### On the biaxial strain in the (0001) plane required for a chosen density in Cd2SeS (P3m1)

For Cd2SeS (P3m1), we seek the biaxial strain in the (0001) plane that yields a density of 4.997 g/cm³ to within 0.010 g/cm³, by means of PBE calculations in VASP. The search is restricted to the discrete settings -3.6, -2.4, -1.2 and 0 %.

A first run is performed at -1.2 % and gives 5.063 g/cm³. The result to date is too high. It is established that stretching a crystal usually lowers its density, so the search continues with 0 %, for which a value of 4.992 g/cm³ is obtained. As this matches 4.997 g/cm³ within the tolerance, the procedure is complete after two runs.